The target is a volume per atom of 25.0 Å³ for KLuS2 (R-3m), with a tolerance of 0.1 Å³. Runs with PBEsol in the unnamed plane-wave code are made at different values of the biaxial strain in the (10-10) plane until it is met. No settings other than -3, -1.5, 0, +1.5 and +3 % can be run.

A first run at 0 % gives 23.9 Å³. Because stretching a crystal usually gives it more volume, the search can respond to a value that is too low in a definite way. It continues with +1.5 %. That run gives 24.5 Å³.

Drawing a straight line through the two latest points places the target near +2.7 %. The run is made at +3 %, the nearest available setting, and gives 25.0 Å³. With this value the target is reached within the tolerance. The search is complete.